The task is to find, among 10 crystals that contain aluminium, a crystal with a minimum direct gap of 0.8 eV, within 0.1 eV. Candidates are calculated one at a time with PBEsol in VASP 6.6.1.

For every candidate, the mean atomic mass is known in advance, as listed here.

| candidate | mean atomic mass (u) |
|---|---|
| SrHfAl2O6 (I-42m) | 41.61 |
| AlGa2InAs4 (P-42m) | 72.62 |
| Sc6AlInN8 (C2/m) | 32.72 |
| Al5InAs2P4 (Cm) | 43.62 |
| ScAlTeC (R3m) | 52.89 |
| Sc4Al3N7 (R3m) | 25.63 |
| Al2SbP (P-4m2) | 51.67 |
| Y2AlGaO6 (P-6m2) | 37.05 |
| AlInCu2S4 (I-4) | 49.64 |
| AlB2N3 (P-4m2) | 15.10 |

Earlier results for crystals that contain aluminium show that a higher mean atomic mass mostly comes with a smaller minimum direct gap. This trend guides the choice of candidates.

The calculation for Al2SbP, chosen first, gives a minimum direct gap of 0.5 eV.

Too low. Moving to a lower mean atomic mass, the next candidate is AlInCu2S4 (49.64 u), with a result of 0.8 eV.

This lies inside the tolerance, which identifies this crystal as the one sought.